The question: at which share of P replaced by Ge does the lattice parameter c of Al2PN (R3m) reach 17.87 Å, within 0.03 Å? Calculations with PET-OMat-S in UPET 0.3.1 answer it. Only the settings 0, 7.69, 14.29 and 25 % are open to us.

The starting point is 0 %. There the value is 17.57 Å. The search starts at the edge of the range of settings. That first value is already too low. So every remaining candidate lies on one side. Next comes 7.69 %. The result is 17.74 Å.

By a linear estimate, the target lies at about 13.6 %. The nearest setting available is 14.29 %, which yields 17.88 Å. This falls within the tolerance. No further runs are needed.